**Finding the biaxial strain in the (0001) plane that sets the volume per atom of GaInO3 (R32)**

This search looks for the biaxial strain in the (0001) plane at which the volume per atom of GaInO3 (R32) comes to 11.547 Å³, within 0.010 Å³. Each run uses PBE in VASP. Only the values -2.25, -1.5, -0.75 and 0 % can be sampled in the calculations.

At 0 %, the first run gives 11.647 Å³. The last value was too high. It is known that stretching a crystal usually gives it more volume. This points to -1.5 % as the next setting. The run gave 11.452 Å³. A straight line through the last two runs reaches the target at about -0.77 %. The nearest available setting is -0.75 %, which gives 11.549 Å³. This meets the target of 11.547 Å³ within the tolerance. The search ends.